The question is which of 11 crystals that contain titanium has a formation energy of -0.694 eV/atom, within 0.100 eV/atom. The formation energy is calculated for one candidate at a time with PBEsol in the unnamed code. For each candidate, the volume per atom is known from previous calculations and is shown below.

\begin{tabular}{lr}
\hline
candidate & volume per atom (Å³) \\
\hline
ZrTiIrMo (F-43m) & 16.1 \\
TiMoN2 (P4/mmm) & 9.6 \\
TiW2CN2 (P-6m2) & 9.9 \\
Ti2GaCu (I4/mmm) & 14.4 \\
YbTiWO6 (P4mm) & 12.6 \\
TiMo5 (P4/mmm) & 15.3 \\
Ti4GeSn2C (Pm) & 18.2 \\
BaCaTi2O6 (P4mm) & 12.0 \\
TiAl5WMo (P4/mmm) & 15.2 \\
Ti4Pt4SiGe3 (P-43m) & 17.1 \\
TiSnO3 (cubic perovskite) & 11.9 \\
\hline
\end{tabular}

The choice of candidates is guided by earlier results for crystals that contain titanium, in which a larger volume per atom has mostly gone together with a higher formation energy. Starting with YbTiWO6, the calculation gives -2.785 eV/atom. The value falls short, so the next choice is Ti4GeSn2C, whose volume per atom of 18.2 Å³ is larger. Its result is -0.106 eV/atom. The last two results, joined by a straight line, suggest a volume per atom of about 17.0 Å³. That makes Ti4Pt4SiGe3 the next choice, with 17.1 Å³, and it returns -0.920 eV/atom. Unfortunately this one ends without a hit. Every result so far, read together with the rule that steered the search, points to a volume per atom between 17.1 Å³ and 18.2 Å³, and none of the candidates we haven't tried yet lies in that range. For the record, Ti4Pt4SiGe3 came closest to -0.694 eV/atom with -0.920 eV/atom.